The aim is to find, among 11 crystals that contain hafnium, one with a formation energy of -3.36 eV/atom, to within 0.06 eV/atom. The formation energy is calculated with PBEsol in GPAW 26.7.0, one candidate at a time. The candidates are listed below with their mean atomic mass, which is already known.

| candidate | structure | mean atomic mass (u) |
|---|---|---|
| Zr2HfTiO8 | C2/m | 45 |
| HfTi3N4 | Pm-3m | 47 |
| HfNbCl6 | Fm-3m | 61 |
| Cs2HfCl6 | Fm-3m | 73 |
| HfTiTa2N4 | P2/m | 81 |
| SrHfRu6Si4 | P6/mmm | 82 |
| SrHfTiPbO6 | Pmm2 | 62 |
| HfTiMoN3 | P3m1 | 61 |
| HfNb3N4 | C2/m | 64 |
| HfGe4SnO8 | P2/m | 51 |
| HfNbGe2O8 | P422 | 45 |

Earlier results suggest that, within crystals that contain hafnium, the formation energy is mostly higher where the mean atomic mass is higher. This informs the next choice.

Candidate one is HfTi3N4: -1.86 eV/atom. That is too high. The next candidate has a lower mean atomic mass: Zr2HfTiO8 (45 u), which gives -3.37 eV/atom. The result is close enough to the target, and the search among crystals stops here.